Task: which of 12 single layers has an electron affinity of 1.304 eV, within 0.090 eV? We calculate the electron affinity with PBEsol in PySCF, one candidate at a time. The structures used here come from an earlier relaxation with PBE, which is another method.

Here is the band gap for each candidate, taken from earlier calculations.

```
candidate      band gap (eV)
Sc2BiSbTe4Se2           0.63
SiSe2                   2.57
Ga4Te2SeS               1.22
WMoS4                   1.71
AlB3N4                  4.45
Hf3SeS5                 1.04
CdSnCl4                 2.93
Mo3Se4S2                1.53
InS                     1.55
Mo3Se2S4                1.60
WTe2                    1.03
HfSnS4                  0.27
```

We use a trend from earlier results. In single layers, a larger band gap usually comes with a smaller electron affinity.

The search begins with CdSnCl4, which gives 3.978 eV. This is too high. So we pick a crystal with a larger band gap: AlB3N4, with 4.45 eV. It gives 1.270 eV. This is the crystal we were looking for.